**Screening crystals of space group P3m1 for a target elastic constant C12**

We go through 8 crystals of space group P3m1 one at a time, computing the elastic constant C12 with MACE-MPA-0 in MACE, until one lands within 5.0 GPa of 35.3 GPa.

The mean nearest-neighbour distances of the candidates come from earlier calculations and are listed below.

```
candidate    mean nearest-neighbour distance (Å)
Zn5CuO6                                    1.993
Mg3HgTe2SeS                                2.648
YAlP2                                      2.463
Co3Ni2Ru                                   2.485
Sc4AlGaAs6                                 2.583
BeCd5Se3S3                                 2.500
Ta3Nb4WC4                                  2.182
EuSnN2                                     2.156
```

Earlier results for crystals of space group P3m1 show that those with a larger mean nearest-neighbour distance mostly have a lower elastic constant C12. This guides the choice of candidates. First candidate: Co3Ni2Ru. Its elastic constant C12 comes out at 160.7 GPa. Above target, so a larger mean nearest-neighbour distance is next: Mg3HgTe2SeS (2.648 Å) gives 33.5 GPa. This is the crystal we want, and the search ends.